Finding the share of Zn replaced by Mg at which Zn3CdTe4 (Pm) reaches a target density

The question is at which share of Zn replaced by Mg the density of Zn3CdTe4 (Pm) reaches 5.9 g/cm³, within 0.1 g/cm³. We answer it with LDA calculations in CP2K 2026.2. Only 0, 33.3, 66.7 and 100 % are possible settings for a run here.

Starting from 33.3 %, we obtain 5.3 g/cm³. Too low, and with a single point the direction is unclear. A second run at 66.7 % gives 4.8 g/cm³. We stepped the wrong way, so we turn around to 0 %. The result is 5.9 g/cm³. The result matches 5.9 g/cm³ within the tolerance, which ends the search after three runs.